### Choice of strain along [100] under uniaxial stress for a target mean nearest-neighbour distance in Si3Ge (Cm)

The question is which strain along [100] under uniaxial stress gives Si3Ge (Cm) a mean nearest-neighbour distance of 2.3644 Å, allowing a deviation of 0.0004 Å. I answer it with LAMMPS, at the Tersoff level. Calculations can be done at -0.5, 0, +0.5 and +1 % and at no other settings.

Beginning with +1 %, I get 2.3672 Å. Because stretching a crystal usually moves its atoms apart, a value that is too high tells me which side to search. I choose +0.5 % and obtain 2.3645 Å. This result lies close enough to 2.3644 Å, and the search ends after two runs.